**Selecting from films that contain aluminium by ionisation energy**

To find a crystal among 12 films that contain aluminium with an ionisation energy of 5.758 eV, within 0.100 eV, the candidates were calculated one by one with HSE06@PBE, using GPAW. The crystal structures had been relaxed with r2SCAN before these calculations were made.

For each candidate, the band gap from earlier calculations is collected in the table below.

| candidate | crystal structure | film | band gap (eV) |
|---|---|---|---|
| AlInSbP(11-20) | R3m | 6.4 Å | 1.0 |
| GaAlP2(11-20) | P3m1 | 3.8 Å | 2.9 |
| AlGaInAs3(11-20) | P3m1 | 8.2 Å | 1.8 |
| GaAlSb2(010) | Pmc2_1 | 7.5 Å | 1.3 |
| AlIn2P3(010) | Cc | 10.5 Å | 2.2 |
| AlBPN(11-20) | P3m1 | 6.3 Å | 2.8 |
| AlGa2SbAs2(100) | I-4m2 | 8.2 Å | 1.4 |
| Al4GeO8(001) | C2/m | 22.8 Å | 4.0 |
| GaAlAs2(100) | Pmn2_1 | 12.2 Å | 1.6 |
| Al2O3(100) | C2/m | 11.5 Å | 6.3 |
| AlIn2Sb3(010) | Imm2 | 6.8 Å | 0.7 |
| Al4SbAs3(010) | Cm | 6.2 Å | 0.9 |

The choice was guided by earlier results for films that contain aluminium, in which a larger band gap mostly went with a higher ionisation energy. The search began with GaAlAs2(100), which gave 5.516 eV. As the result lay below the target, AlGaInAs3(11-20) was taken next for its larger band gap of 1.8 eV, and it gave 5.474 eV. With AlGaInAs3(11-20), the value moved further from the target, against expectation. This indicated that other factors besides the band gap played a part, and the search continued. To bring the value up, the search moved to a larger band gap: AlIn2P3(010), with 2.2 eV, gave 5.731 eV. This crystal met the target within the tolerance, which concluded the search after three runs.